This section determines, by PBEsol calculations in VASP 6.6.1, the biaxial strain in the (001) plane that brings the volume per atom of Mg2Zn2Te3S (Pm) to 27.64 Å³ within 0.04 Å³. Calculations are available only at the following settings: -0.8, 0, +0.8 and +1.6 %.

The first run, at +0.8 %, gives 28.23 Å³.

The current result is too high, and stretching a crystal usually gives it more volume. The search therefore moves to -0.8 %. Result: 27.64 Å³. The tolerance is met, and no further runs are needed. The search took two runs.